# The biaxial strain in the (001) plane at which CdCu2SnSe4 (I-42m) reaches a given mean nearest-neighbour distance

The runs below search for the biaxial strain in the (001) plane that gives CdCu2SnSe4 (I-42m) a mean nearest-neighbour distance of 2.5163 Å, allowing 0.0010 Å either way. They were done with PBE in Quantum ESPRESSO. The data set contains runs for 0, +1, +2 and +3 %, and for no other settings.

Starting at 0 %, the calculation gives 2.4932 Å. We know that stretching a crystal usually moves its atoms apart. With the value so far too low, the next run is placed at +1 %. It gives 2.5009 Å. A straight line through the last two runs reaches the target at about +3.0 %. The nearest available setting is +3 %, which gives 2.5156 Å. The result is within the tolerance, so the search stops here.

All runs from this section appear in the table that follows, listed in the order they were made.

```
strain (%),mean nearest-neighbour distance (Å)
0,2.4932
1,2.5009
3,2.5156
```